# Searching films that contain indium for a given surface energy

One at a time, 12 films that contain indium are calculated with r2SCAN in VASP 6.6.1 until one has a surface energy of 1.623 J/m², within 0.050 J/m².

The mean nearest-neighbour distance of every candidate is already known from earlier calculations. The values are these.

| candidate | crystal structure | film | mean nearest-neighbour distance (Å) |
|---|---|---|---|
| InSb(10-10) | wurtzite | 11.9 Å | 2.81 |
| Na3In2CoO6(010) | C2/m | 4.7 Å | 2.07 |
| AlIn2Sb3(100) | I-4m2 | 9.2 Å | 2.75 |
| Al2InBi2As(010) | Cm | 6.7 Å | 2.59 |
| Ga2In3As5(11-20) | R3m | 4.2 Å | 2.48 |
| ScInO3(11-20) | P3m1 | 10.1 Å | 2.06 |
| InBSb2(11-20) | P3m1 | 6.1 Å | 2.30 |
| Ta4InTe4Se4(001) | F-43m | 5.5 Å | 2.62 |
| Al2InP3(100) | Imm2 | 7.9 Å | 2.36 |
| InI(100) | Cmcm | 7.1 Å | 3.11 |
| InAlSb2(11-20) | R3m | 6.7 Å | 2.71 |
| AlIn2As3(010) | Imm2 | 18.9 Å | 2.52 |

Among films that contain indium, a larger mean nearest-neighbour distance has mostly gone with a lower surface energy in earlier results. The search uses this as a guide, within films that contain indium.

First candidate: Na3In2CoO6(010). It gives 1.524 J/m².

Below the target, so the search moves to a smaller mean nearest-neighbour distance. ScInO3(11-20), with 2.06 Å, gives 1.608 J/m².

This is the crystal that was looked for, so the search ends here.